For Ca3WO6 (R-3), the band gap is to be brought to 3.82 eV within 0.01 eV by choosing the biaxial strain in the (0001) plane. Runs use r2SCAN in VASP. No setting other than -2, -1, 0, +1 and +2 % can be run.

The search begins at -2 %, which gives 3.84 eV. The first run used the setting at one end of the range, and its value was too high. Only settings on one side remain, so 0 % is next. It gives 3.77 eV. On a linear estimate the target lies at about -1.4 %. The nearest setting that can be used is -1 %. It gives 3.81 eV. The run at -1 % gives 3.81 eV, which meets the target of 3.82 eV.